The goal is a minimum direct gap of 0.98 eV for LaMnSbO (P4/nmm), within 0.01 eV. We change the pressure and calculate the minimum direct gap with r2SCAN, using the unnamed plane-wave code. You can run the calculation at 0, 2, 4 and 6 GPa, but at no other setting.

The search starts at 0 GPa, with a result of 1.05 eV. Our first run took an end setting. The value came out too high. So we can only move in one direction. We try 2 GPa and get 1.03 eV. A straight line through the last two points crosses the target near 7.0 GPa. The closest setting we can run is 6 GPa. It gives 0.93 eV. From the last two runs, a straight line points to about 4.0 GPa. We use 4 GPa, the nearest available setting. The result is 0.98 eV. This is within the tolerance, so the search ends.